**Screening crystals of space group I-4m2 that contain phosphorus for a target density**

Which of 12 crystals of space group I-4m2 that contain phosphorus has a density within 0.07 g/cm³ of 3.41 g/cm³? Candidates are calculated one by one with GFN1-xTB in tblite.

For each candidate, the mean atomic mass is available in advance:

```
candidate   mean atomic mass (u)
In5As2P3                    81.7
Ga5As4P                     67.9
In5As4P                     90.5
Ga5AsP4                     54.7
Al3Ga2P5                    37.5
B3PN2                       15.2
Ga5As2P3                    59.1
Al5As4P                     46.6
In5SbP4                     82.0
Al2Ga3P5                    41.8
Al3As2P                     43.6
Al3Ga4As6P                  60.0
```

The choice is guided by earlier results for crystals of space group I-4m2 that contain phosphorus: a higher density is mostly found where the mean atomic mass is higher.

The first calculation, for Ga5As2P3, yields a density of 4.26 g/cm³. Since the value is above the target, a crystal with a lower mean atomic mass is chosen next. This is Al3Ga2P5 (37.5 u), which gives 2.86 g/cm³. Joining the two most recent results by a straight line indicates a mean atomic mass of about 46.0 u. Among those left, Al5As4P (46.6 u) lies nearest and gives 3.58 g/cm³. Fitting a straight line to the last two points gives a target mean atomic mass near 44.5 u. Al3As2P, with 43.6 u, is the nearest candidate left and gives 3.37 g/cm³. This crystal meets the target, which ends the search.